The aim of this search is to find the strain along [110] under uniaxial stress at which the transverse strain of LaH3 (Fm-3m) reaches -0.17 %, within 0.03 %. Each run is a revPBE calculation in SIESTA. Calculations are possible at -1, -0.5, +0.5 and +1 %. Settings in between these values are not covered.

The search starts at -1 %, where the result is 0.35 %.

A result that is too high can be corrected with a known relation, namely that a crystal that is stretched in one direction usually shrinks across it. Following it, the search continues at -0.5 %, which gives 0.17 %.

From the last two runs, a linear estimate puts the target at about +0.44 %. The run is made at +0.5 %, the nearest available setting, and gives -0.18 %.

This result is within the tolerance, so the search ends here.